The net spin moment per atom of crystals of space group P4/mmm that contain ruthenium and the search for a target value

Among 12 crystals of space group P4/mmm that contain ruthenium, one with a net spin moment per atom of 0.37 μB (tolerance 0.05 μB) is sought. Each candidate is calculated in turn with r2SCAN in VASP. The geometries come from an earlier relaxation with PBEsol. The table lists the density of states near the Fermi level of every candidate, as known from earlier calculations.

\begin{tabular}{lr}
\hline
candidate & DOS within 0.2 eV of the Fermi level (states/eV per atom) \\
\hline
Sr2RuBiO6 & 0.3 \\
Co2RhRu & 1.3 \\
TiRuBi2O6 & 0.4 \\
Ba2TaRuO6 & 0.2 \\
Fe6RuGe & 0.7 \\
BaRu2Sb2S & 0.6 \\
La2ScRuO6 & 0.2 \\
Nb2FeRu & 0.7 \\
Sr2RuSnO6 & 0.2 \\
CoRuBi2O6 & 0.5 \\
Co2NiRu & 1.1 \\
La2AlRuO6 & 0.2 \\
\hline
\end{tabular}

Earlier results for crystals of space group P4/mmm that contain ruthenium show that those with a higher density of states near the Fermi level mostly have a larger net spin moment per atom. This guides the choice.

La2ScRuO6 comes first and yields 0.10 μB.

Below the target, so a higher density of states near the Fermi level is needed: TiRuBi2O6, at 0.4 states/eV per atom, gives 0.05 μB.

TiRuBi2O6 contradicts the rule of thumb, moving away from the target. The density of states near the Fermi level is not all that counts, and the search goes on. As the result is below the target, the next candidate should have a higher density of states near the Fermi level. BaRu2Sb2S, at 0.6 states/eV per atom, comes out at 0.33 μB.

So this crystal is the one sought.